The biaxial strain in the (0001) plane at which BaSrTi2O6 (R3m) reaches a chosen minimum direct gap

We look for the biaxial strain in the (0001) plane that brings the minimum direct gap of BaSrTi2O6 (R3m) to 2.02 eV, allowing a deviation of 0.01 eV. Each run uses RPBE in SIESTA. All crystal structures had first been relaxed with PBEsol, and the calculations start from these. Runs are possible at -2, -1, 0, +1 and +2 % and at no other setting.

The search begins with a run at 0 %, which gives 2.09 eV.

Since the result is too high and one point alone does not give a direction, a second run follows at -2 %. The result is 1.94 eV.

A linear estimate based on the last two runs gives about -0.9 %. Running at the nearest setting, -1 %, yields 2.03 eV.

That result is close enough to 2.02 eV, and the search stops after three runs.